A density of 7.3 g/cm³, within 0.2 g/cm³, is sought among 9 crystals that contain oxygen. Candidates are calculated one after another with PBEsol in VASP.

The table lists the candidates with their known mean atomic mass.

| candidate | structure | mean atomic mass (u) |
|---|---|---|
| YTlSn2O6 | I-42m | 62.7 |
| Zn2Al2CdO6 | R3m | 35.7 |
| NaLaZrHfO6 | Cm | 52.8 |
| NbPb2O4 | I4/mmm | 81.6 |
| Pb6O | P-31c | 179.9 |
| ZrSi3O8 | P3 | 25.3 |
| LiFeO2 | I4_1/amd | 23.7 |
| TaGe2BiO6 | Amm2 | 63.1 |
| HfV2MoO8 | P2 | 42.0 |

The search was guided by earlier results for crystals that contain oxygen. In these, the density is mostly higher where the mean atomic mass is higher.

The search starts with NaLaZrHfO6. The result is 6.6 g/cm³.

The value is too low. The search moves to a higher mean atomic mass. TaGe2BiO6, with 63.1 u, gives 6.9 g/cm³.

The last two results define a straight line. It reaches the target near a mean atomic mass of 76.8 u. NbPb2O4, with 81.6 u, is closest. It yields 9.1 g/cm³.

Of the values computed in three runs, the one for TaGe2BiO6 (6.9 g/cm³) came closest. By those results and the search rule, the wanted crystal should have a mean atomic mass between 63.1 u and 81.6 u. No untried candidate falls there, so the search ends without a result.